**Matching a set volume per atom: survey of crystals of space group Cmcm**

This memo sets out a search among 13 crystals of space group Cmcm for a volume per atom of 13.503 Å³ within 0.400 Å³, calculating one candidate at a time with r2SCAN+rVV10 in the unnamed plane-wave code. Each candidate's mean atomic mass is known in advance, as shown here.

| candidate | mean atomic mass (u) |
|---|---|
| B3P2N | 18.06 |
| Pb3SO6 | 74.97 |
| TiCo2Mo2Si3 | 55.24 |
| Pb3TeO6 | 84.52 |
| PbTe | 167.40 |
| BaNiO2 | 57.01 |
| Pb3SeO6 | 79.66 |
| Si | 28.09 |
| SrNiS2O | 45.29 |
| CuO2 | 31.85 |
| Ge3N2O3 | 36.74 |
| CdBiClO2 | 77.77 |
| ZrNi | 74.96 |

Earlier results for crystals of space group Cmcm show that those with a higher mean atomic mass mostly have a larger volume per atom. This guides the choice of candidates.

Starting with ZrNi, the volume per atom comes out at 16.385 Å³. Since the value is too high, the search moves to a lower mean atomic mass and takes BaNiO2 (57.01 u), which yields 15.433 Å³. The last two results, joined by a straight line, point to a mean atomic mass of about 20.62 u. B3P2N, with 18.06 u, is the closest remaining candidate and gives 13.585 Å³. The result lies within tolerance of the target of 13.503 Å³, so the search closes with this crystal.